Searching among crystals that contain tin for a chosen elastic constant C44

Among 10 crystals that contain tin, I looked for one with an elastic constant C44 of 89.4 GPa within 3.0 GPa, calculating the elastic constant C44 with PBE in SIESTA 5.4.2 for one candidate at a time. Table 1 lists the volume per atom of each candidate, taken from earlier calculations.

| candidate | volume per atom (Å³) |
|---|---|
| ZrPdSn (half-Heusler) | 21.874 |
| Sn3N4 (I-43d) | 15.353 |
| Ti2SnPbO6 (R-3) | 16.122 |
| SnTe (rock salt) | 33.213 |
| SnSe (rock salt) | 28.373 |
| Ti3Sn (Cu3Au type) | 18.187 |
| SnSiO4 (F-43m) | 23.349 |
| ZrPtSn (half-Heusler) | 22.067 |
| Li2SnN2 (P-3m1) | 10.623 |
| Na2Sn2O3 (R-3m) | 19.256 |

I chose candidates using a trend seen in earlier results for crystals that contain tin: those with a larger volume per atom mostly have a lower elastic constant C44. My first calculation was for Na2Sn2O3, giving 11.9 GPa. Since the result is below the target, the next candidate was Li2SnN2, with a smaller volume per atom of 10.623 Å³. This gave 90.2 GPa. The crystal thus meets the criterion, and the search was complete after two runs.